Selecting from crystals that contain tellurium by effective electron mass

Sought among 12 crystals that contain tellurium: an effective electron mass of 0.093 mₑ, within 0.020 mₑ. Candidates are calculated one at a time with PBE+D3(BJ) in VASP 6.6.1. Each candidate's minimum direct gap is already known from earlier calculations:

| candidate | minimum direct gap (eV) |
|---|---|
| Mo2Te3Se (P3m1) | 0.92 |
| Ga5InTe5Se (Cm) | 0.50 |
| WMo3Te2Se3S3 (Pm) | 0.79 |
| Bi2Sb2Te2SeS3 (Pm) | 0.77 |
| AuTeI (P2_1/c) | 0.85 |
| Al2TeSe (P-6m2) | 1.22 |
| Ga8Te3Se3S2 (Cm) | 0.64 |
| GaIn3Te2S2 (P3m1) | 0.41 |
| CuTe2I (P2_1/c) | 0.73 |
| Mg3Te2Se (P3m1) | 1.94 |
| Hg2TeO3 (Pma2) | 2.35 |
| InTeI (P2_1/c) | 1.03 |

Earlier results for crystals that contain tellurium show that a larger minimum direct gap mostly goes with a larger effective electron mass. This guides the choice of candidates.

Starting with WMo3Te2Se3S3: effective electron mass 0.491 mₑ. Above the target, so a smaller minimum direct gap is tried next. GaIn3Te2S2, at 0.41 eV, gives 0.093 mₑ. Match found after two runs: this crystal meets 0.093 mₑ within tolerance.